**A target estimated Vickers hardness among crystals that contain indium**

Among 14 crystals that contain indium, one with an estimated Vickers hardness of 10.9 GPa is sought, within 0.3 GPa. The candidates are calculated one by one with PBE in VASP 6.6.1.

The table below lists the volume per atom of each candidate. These values come from earlier calculations.

```
candidate,structure,volume per atom (Å³)
Al3GaIn2Sb6,P3m1,32.22
GaInN2,P3m1,13.91
AlIn2As2P,I-4m2,26.38
In4Sb2AsP,Pm,32.16
AlGaIn2P4,P-42m,23.48
Al2InAsP2,P3m1,23.48
AlGa2In2P5,R3m,23.02
Ga2InSb3,P6_3mc,32.20
InN,wurtzite,16.09
Al2GaIn3N6,P31m,13.47
Al4InP5,R3m,21.89
GaIn3N4,P-43m,14.93
AlIn2SbAs2,I-4m2,29.47
Al3In3SbAs3P2,P31m,26.35
```

For crystals that contain indium, earlier data link volume per atom and estimated Vickers hardness in opposite directions. A larger volume per atom mostly comes with a lower estimated Vickers hardness. The search follows this link.

For AlIn2As2P, the first candidate, the estimated Vickers hardness is 4.8 GPa. The result is below the target. The next candidate should have a smaller volume per atom. That is Al2GaIn3N6, at 13.47 Å³, which gives 11.1 GPa. The result is within the tolerance of the target. This crystal is the answer, found after two runs.